The aim is to find the share of Pb replaced by Hf at which the mean nearest-neighbour distance of Si3Pb3N8 (C2) equals 1.8204 Å, within a tolerance of 0.0010 Å. The calculations use PBEsol in VASP. The set of settings at which calculations were possible is limited to 0, 33.3, 66.7 and 100 %.

At 33.3 %, the initial run yields 1.8129 Å.

This falls below the target. A second calculation, at 66.7 %, is needed to determine the direction of change, and it gives 1.8074 Å.

The change took the value further from the target. Reversing direction, a run at 0 % gives 1.8206 Å.

This lies within the tolerance around the target of 1.8204 Å, and the search ends after three runs.